At which thickness of a film with (110) faces does the net spin moment per atom of FeNi2 (I4/mmm) reach 1.394 μB, within 0.005 μB? I answer this question with calculations using AM05 in SIESTA. The crystal structures used here had previously been relaxed with PBE. Calculations are available only at the following settings: 3.6, 5.3, 7.1 and 8.9 Å.

I started the search at 7.1 Å, where the value comes out as 1.376 μB. That is too low, but from one point alone I cannot tell which direction raises it. I therefore tried 8.9 Å and obtained 1.355 μB. I reversed course and ran at 3.6 Å, on the other side, because the previous step had gone the wrong way. The result there is 1.464 μB. The results at 3.6 Å and 7.1 Å fall on either side of the target. A run at 5.3 Å, between them, gives 1.393 μB. This lies within the tolerance of the target, so I end the search here, after four runs.

For reference, I collect every run from this section in the following table, in the order in which they were carried out.

```
thickness (Å)  net moment per atom (μB)
7.1                               1.376
8.9                               1.355
3.6                               1.464
5.3                               1.393
```